For Hf3Ni2Si3 (Cmcm), we look for the biaxial strain in the (001) plane that brings the density to 9.83 g/cm³, allowing a tolerance of 0.02 g/cm³. Each run is a calculation with PBE in Quantum ESPRESSO 7.5. It is worth stating the constraint explicitly: the only settings available for runs are -1, 0, +1 and +2 %.

We begin at +2 % and obtain 9.71 g/cm³. The value so far is too low. Since stretching a crystal usually lowers its density, the next setting should lie on the side this indicates, and so we take +1 %, which gives 9.84 g/cm³.

This result is within the tolerance, so the search is finished. If we interpolate between the runs, the value of exactly 9.83 g/cm³ falls near +1.08 %.